Searching among films that contain selenium for a given electron affinity

Our task is to find, among 16 films that contain selenium, a crystal whose electron affinity is 4.5 eV, within 0.1 eV. Each candidate is calculated in turn with LDA, using VASP 6.6.1. The crystal structures used here had been relaxed beforehand with PBEsol. Earlier calculations give the following values of band gap for the candidates.

| candidate | crystal structure | film | band gap (eV) |
|---|---|---|---|
| Pb3SeS2(010) | Immm | 9.0 Å | 0.7 |
| NaInSe2(11-20) | R-3m | 7.9 Å | 1.7 |
| ZnCd2SeS2(100) | I-4m2 | 8.1 Å | 1.4 |
| Hg2TeSe(110) | Pmc2_1 | 11.6 Å | 0.3 |
| HfSe2(001) | P2_1/c | 16.2 Å | 0.8 |
| Sb4Te3Se3(010) | C2/m | 8.3 Å | 0.8 |
| Hg6Te5Se(010) | Cm | 6.8 Å | 0.6 |
| Pb5SeS4(010) | Immm | 5.9 Å | 1.3 |
| ZnBe2CdTe3Se(010) | Cm | 10.3 Å | 1.9 |
| Zn3SeS2(100) | Imm2 | 7.7 Å | 2.2 |
| ZnSe(10-10) | wurtzite | 6.9 Å | 1.8 |
| MgGeSe3(11-20) | R3c | 13.2 Å | 0.5 |
| Zn2SeS(11-20) | P3m1 | 7.8 Å | 2.3 |
| ScBSe3(100) | I-4m2 | 3.6 Å | 0.4 |
| GePbSeS(100) | Pmn2_1 | 8.0 Å | 0.8 |
| Th5Si5Se4O16(110) | – | 13 Å, Se at the surface | 1.5 |

Among films that contain selenium, a larger band gap has mostly gone together with a smaller electron affinity in earlier results, and this guides our choice.

First we calculate Pb3SeS2(010) and find 3.9 eV. This is too low, so we turn to a crystal with a smaller band gap: Hg2TeSe(110), whose band gap is 0.3 eV. It gives 5.0 eV. A linear estimate from the last two results points to a band gap of about 0.5 eV. Of those left, MgGeSe3(11-20) is nearest at 0.5 eV. It gives 5.6 eV. The result for MgGeSe3(11-20) moved away from the target, against the rule of thumb, so the band gap is not all that counts. We continue the search. Since we are above the target, we choose a crystal with a larger band gap. Hg6Te5Se(010), at 0.6 eV, gives 4.5 eV. This value is within the tolerance, so this crystal is the one we wanted.